## Finding the share of S replaced by Se that gives Na2S (antifluorite) the wanted band gap

The question is at which share of S replaced by Se the band gap of Na2S (antifluorite) reaches 2.17 eV, within 0.02 eV. I answered it with PBEsol calculations in VASP. For reference, the setup only allows runs at 0, 25, 50, 75 and 100 %.

Starting at 100 %, the result is 2.01 eV. Since the first run used an extreme setting and its value was too low, the search can only move one way from there. The next run, with 50 %, gave 2.17 eV. That sits within the tolerance of the target, so no further runs are needed. Total: two runs.